At which share of Co replaced by Pd does the mean nearest-neighbour distance of Co4N (Pm-3m) come to 2.071 Å, within 0.009 Å? We answer this with PET-OMat-S calculations in UPET 0.3.1. Calculations are available only at 0, 37.5, 50, 75 and 100 %.

A first run at 75 % returns 2.134 Å. Since the result exceeds the target and the direction of change is not yet known, a second run follows at 100 %, yielding 2.230 Å.

A straight line through the last two runs reaches the target at about 59 %. The nearest available setting, 50 %, gives 2.098 Å. Drawing a straight line through the last two results gives about 40 % for the target. At 37.5 %, the nearest setting available, the result is 2.076 Å. The result meets the target of 2.071 Å within the tolerance, ending the search after four runs.